**Finding the right substitution energy among indium-doped crystals**

To find which of 10 indium-doped crystals reached a substitution energy of 3.8 eV, within 0.2 eV, candidates were calculated singly with r2SCAN+D3(BJ) in VASP.

Below are the candidates together with their change in volume per atom, as found in earlier calculations.

| candidate | crystal structure | defect | change in volume (%) |
|---|---|---|---|
| TaW3S8 | Pmm2 | In-doped, cell of 24 atoms | 4.04 |
| HfTiS4 | P3m1 | In-doped, cell of 24 atoms | 1.49 |
| WMoS4 | P-6m2 | In-doped, cell of 24 atoms | 3.36 |
| HfSnS4 | P3m1 | In-doped, cell of 24 atoms | -0.83 |
| PtSe2 | CdI2 type | In-doped, cell of 27 atoms | 3.24 |
| Hf2TeSeS2 | Pm | In-doped, cell of 24 atoms | 1.12 |
| Bi4Se3 | R-3m | In-doped, cell of 28 atoms | -0.92 |
| Hf2SeS3 | P3m1 | In-doped, cell of 24 atoms | -0.73 |
| SnO | P4/nmm | In-doped, cell of 32 atoms | -1.60 |
| ZrHfTeSe3 | Pm | In-doped, cell of 24 atoms | 0.27 |

Among indium-doped crystals, a larger change in volume per atom had mostly gone together with a higher substitution energy in earlier results. The search made use of this.

1. The search began with In-doped SnO, which gave 0.1 eV.
2. The value was too low, pointing to a larger change in volume per atom. The next candidate, In-doped HfTiS4 with 1.49 %, gave 3.7 eV.

With that result, the search had found its crystal after two runs.